Search over strain along [001] under uniaxial stress for a target volume per atom in TiN (rock salt)

The aim is to find the strain along [001] under uniaxial stress for which TiN (rock salt) has a volume per atom of 9.67 Å³, with a tolerance of 0.02 Å³. Each run is a calculation with PBE in CP2K. Keep in mind that runs exist for -3, -1.5, 0, +1.5 and +3 % only.

A first calculation at 0 % yields 9.58 Å³.

At this point the result is too low. It is known that stretching a crystal usually gives it more volume. The search therefore continues with +1.5 %, and the value becomes 9.67 Å³.

This is within the tolerance, so the search stops here.